### Na2Se (antifluorite): finding the pressure that gives a wanted minimum direct gap

The aim here is to find the pressure at which Na2Se (antifluorite) has a minimum direct gap of 2.07 eV, to within 0.01 eV. The runs were done with PBEsol in PySCF. Bear in mind that we can only look at 0, 1, 2 and 3 GPa, since those are the settings for which runs can be done here.

The first run, at 0 GPa, gives 1.96 eV. The first run sat at one end of the available settings and its value came out too low. That leaves only the settings on one side, so the next run uses 2 GPa, which gives 2.17 eV. A straight-line estimate through the last two runs lands at about 1.0 GPa. Since 1 GPa is the nearest available setting, that was run next, giving 2.07 eV. This is within the tolerance of the target, so the search stops here after three runs.